The task in this exercise is to find the biaxial strain in the (010) plane that brings the minimum optical phonon frequency of TiSi (Cmmm) to 172.77 cm⁻¹, to within 4.00 cm⁻¹, using PBEsol as implemented in GPAW. Calculations are available only at the following settings: 0, +1.5, +3 and +4.5 %.

To start, we try +3 %, which gives 185.25 cm⁻¹.

This is too high. With one point we cannot tell which way to go, so a second run is made at 0 %. It gives 149.92 cm⁻¹.

Drawing a straight line through the last two points gives an estimate of about +1.9 %. We run the nearest setting, +1.5 %, and get 165.24 cm⁻¹.

No setting meets the target of 172.77 cm⁻¹. Its value falls between the results for +1.5 % and +3 %, which are neighbours, but both miss it. Of the two, +1.5 % comes closest at 165.24 cm⁻¹, and linear interpolation places the target at about +2.1 %.

Gathered in one place, the runs of this exercise are listed below in the sequence in which they were made.

```
strain (%)  min. optical phonon at Γ (cm⁻¹)
3                                    185.25
0                                    149.92
1.5                                  165.24
```